Target: a lattice parameter a of 6.66 Å for HgTe (zinc blende), with a tolerance of 0.02 Å. We vary the share of Te replaced by Se and calculate each case with PBE in VASP. Any run has to use one of 0, 25, 50, 75 and 100 %. Settings in between are not available.

The first calculation is at 50 %, and it gives 6.47 Å.

Too low, and with a single point the direction is unclear. A second run at 25 % gives 6.56 Å.

Good direction, not there yet. Going further to 0 % gives 6.66 Å.

That is inside the tolerance. No further runs are needed.